Searching crystals that contain magnesium for a target Young's modulus

Among 10 crystals that contain magnesium, we are looking for a Young's modulus of 90 GPa, within 2 GPa, calculating one candidate after another with PBEsol in VASP. For each candidate, the formation energy is known from calculations done before. The values are:

| candidate | structure | formation energy (eV/atom) |
|---|---|---|
| MgZn2Cd3O6 | P31m | -1.413 |
| K2MgH2F2 | I4/mmm | -1.712 |
| Mg2TeS | R3m | -1.056 |
| Mg2ZnTe3 | I-4m2 | -0.666 |
| MgHgSe2 | P3m1 | -0.694 |
| KMg4As2P | P4/mmm | -0.621 |
| MgZn4CdO6 | P3m1 | -1.592 |
| Mg2AlCuS4 | I-42m | -1.112 |
| Mg4CdO5 | Immm | -2.416 |
| Mg3PbSe4 | Pm-3m | -0.975 |

Earlier results for crystals that contain magnesium show that those with a higher formation energy mostly have a lower Young's modulus. We use this to guide the choice.

We began with Mg4CdO5, whose Young's modulus comes out at 241 GPa.

The value is too high, so we went for Mg3PbSe4, which has a higher formation energy of -0.975 eV/atom. It gives 91 GPa.

With that, we have found the crystal we wanted, and no further candidates need checking.